Search over biaxial strain in the (001) plane for a target strain normal to the plane in TaVO4 (I4_1md)

At which biaxial strain in the (001) plane does TaVO4 (I4_1md) reach a strain normal to the plane of 1.5 %, to within 0.2 %? This is settled by PET-OMat-S calculations run in UPET 0.3.1. We can run at -2, -1, +1 and +2 %, with nothing in between.

Run 1, at −1 %, comes out at 0.8 %. Result too low at this point. It is known that a crystal that is stretched in a plane usually gets thinner across it. Following that, −2 % was tried and gave 1.6 %. That is within tolerance, so the search stops here.